# Data for BaSrZr2O6 (Amm2): volume per atom against biaxial strain in the (001) plane

At which biaxial strain in the (001) plane does the volume per atom of BaSrZr2O6 (Amm2) reach 13.889 Å³, within 0.010 Å³? This is determined by calculations with LDA in Quantum ESPRESSO. No settings other than -1.5, -1, -0.5 and 0 % were considered in the calculations.

First, a run at 0 % is performed, giving 14.059 Å³. The next run used −0.5 %, which gave 13.977 Å³. This setting was chosen on the side indicated by physics, since stretching a crystal usually gives it more volume and the preceding value was too high. A straight line through the last two runs reaches the target at about −1.04 %. The nearest available setting is −1 %, which gives 13.893 Å³. The target 13.889 Å³ is thereby reached within the tolerance, and no further runs were made.